This search covers 11 crystals that contain caesium. The goal is a minimum direct gap of 2.011 eV, within 0.090 eV. Candidates are calculated one at a time with PBE in ABINIT. The atomic positions and cells had already been relaxed with PBEsol. The following table gives the known mean atomic mass of every candidate.

| candidate | structure | mean atomic mass (u) |
|---|---|---|
| Cs2TaNbO6 | P4/mmm | 64 |
| CsAuO | Cmcm | 115 |
| CsKPb2Cl6 | P4/mmm | 80 |
| CsPbCl3 | cubic perovskite | 89 |
| Cs4HfSnCl12 | R-3m | 70 |
| Cs2LiGaCl6 | R-3m | 56 |
| Cs2Pt | P6_3/mmc | 154 |
| CsInCl4 | P4_2/nmc | 65 |
| Cs2MgH2F2 | I4/mmm | 47 |
| Cs4SnS4 | P-43m | 87 |
| CsCdF3 | cubic perovskite | 60 |

Earlier results for crystals that contain caesium show a trend. Those with a higher mean atomic mass mostly have a smaller minimum direct gap. We use this to choose the next candidate. We begin with CsInCl4, which gives 3.829 eV. This is too high. So we pick a crystal with a higher mean atomic mass: CsPbCl3, with 89 u. It gives 1.954 eV. This crystal meets the tolerance. The search ends after two runs.